We wish to determine the strain along [100] under uniaxial stress that brings the volume per atom of TaNbAl2O8 (Cm) to 11.953 Å³, to within 0.009 Å³. The calculations are made in GPAW 26.7.0 with PBEsol. It should be kept in mind that runs are possible at 0, +1, +2 and +3 % and at no other settings.

A first calculation is made at 0 %. The result is 11.888 Å³. Our result is too low, and we use what is known to decide the next step. As stretching a crystal usually gives it more volume, the appropriate setting is +1 %. With it we obtain 11.928 Å³. If we draw a straight line through the last two runs, it meets the target at roughly +1.6 %. We therefore take the nearest available setting, +2 %, and obtain 11.973 Å³. No available setting gives a result within the tolerance. The neighbouring settings +1 % and +2 % give results on either side of the target of 11.953 Å³, yet both miss it. Of these, +2 % comes closest, with 11.973 Å³. Interpolating linearly between them, we would expect the target at about +1.6 %.